# Selection of a crystal with a given volume per atom from crystals of space group Pmm2

Among 15 crystals of space group Pmm2, one with a volume per atom of 12.51 Å³ ± 0.70 Å³ is to be found. r2SCAN calculations in VASP 6.6.1 are made for one candidate at a time.

The candidates are listed with their known mean atomic mass.

| candidate | mean atomic mass (u) |
|---|---|
| TiMo | 72 |
| BaSrHfTiO6 | 55 |
| In4AsN3 | 72 |
| Ti3MoSi2Ge2 | 55 |
| Ba2SrTi3O9 | 43 |
| ZrHfGe2O6 | 51 |
| BaHf2PbO6 | 80 |
| KLaHf2O6 | 63 |
| Zr3Ti5Si8 | 46 |
| Zr3Hf2Ti3Si8 | 62 |
| Al2Ni2Cu3Ag | 59 |
| Al2In2BiSbAs2 | 96 |
| In4Sb3P | 107 |
| Ga4As3P | 67 |
| TiTaV2Si4 | 55 |

Among crystals of space group Pmm2, a higher mean atomic mass has mostly been found together with a larger volume per atom in earlier results. The choice of the next candidate was guided by this.

The first candidate is KLaHf2O6, for which 13.74 Å³ is obtained.

The result is above the target. Al2Ni2Cu3Ag, whose mean atomic mass is lower (59 u), is calculated next, and 12.46 Å³ is obtained.

The search is complete at this point. The crystal sought is this one, found after two runs.